## Worked example: which strain along [100] under uniaxial stress yields the wanted volume per atom for Ge2Bi2Te5 (Cm)

Exercise: find the strain along [100] under uniaxial stress for which the volume per atom of Ge2Bi2Te5 (Cm) equals 33.51 Å³ to within 0.02 Å³. We use PET-MAD-S 1.6, as implemented in UPET 0.3.1. The calculations are limited to the settings 0, +0.75, +1.5 and +2.25 %.

Step 1: run at +1.5 %. The value is 33.68 Å³.
The value so far is too high. We know that stretching a crystal usually gives it more volume. This tells us which side to search. The next setting is 0 %, and it gives 33.38 Å³.
From the last two points, a straight line predicts the target at roughly +0.65 %. We choose +0.75 %, which is closest. The result is 33.52 Å³.
That is close enough to 33.51 Å³. No further run is needed.